Using PBE in VASP, we calculate the density of 15 crystals of three elements one by one until one reaches 5.16 g/cm³, within 0.20 g/cm³.

For all candidates the mean atomic mass is known beforehand. The table below gives it.

```
candidate     structure  mean atomic mass (u)
LaRu4P12           Im-3                  53.8
In2CdTe4            I-4                 121.8
Mn2AuGe          P4/mmm                  94.9
ScGa5Co          P4/mmm                  64.6
PrMgCd2         Heusler                  97.5
In4AsP3           P-4m2                  78.4
Zr2HO3            Pn-3m                  38.6
BaNi2P2          I4/mmm                  63.3
Ta2Ag3W3           R-3m                 154.6
Sc3InN4            Pmmm                  38.2
Hf2Ge3Sn          I-4m2                 115.6
Ta3SbO10           Pmm2                  58.9
Cr2CoPb         Heusler                  92.5
InAgSn     half-Heusler                 113.8
MgZn7O8            P3m1                  38.1
```

For crystals of three elements, previous results suggest a simple guide: where the mean atomic mass is higher, the density is mostly higher as well. The candidates are picked with this in mind.

For ScGa5Co, the first candidate, the calculated density is 6.59 g/cm³. The value is too high. A lower mean atomic mass should help, so Zr2HO3 (38.6 u) is next. Its result is 5.80 g/cm³. Because this is too high, we try MgZn7O8, which has a lower mean atomic mass (38.1 u), and obtain 5.11 g/cm³. The search ends with MgZn7O8, whose value of 5.11 g/cm³ meets the target of 5.16 g/cm³. It took three runs.